The task is to find the share of Au replaced by Cu that brings the density of ScAu (CsCl type) to 6.152 g/cm³, within 0.300 g/cm³, using AM05 in SIESTA 5.4.2. Here the choice is fixed in advance: a run is possible at 0, 25, 50, 75 and 100 % and at no other setting.

We start at 75 % and get 6.902 g/cm³. Higher than we want. A single run can't show the direction, so we take 100 % next and get 5.502 g/cm³. That leaves us with no match. The neighbours 75 % and 100 % straddle 6.152 g/cm³ without either meeting the tolerance. Closest is 100 %, with 5.502 g/cm³. If we just draw a straight line between their results, it reaches 6.152 g/cm³ around 88 %.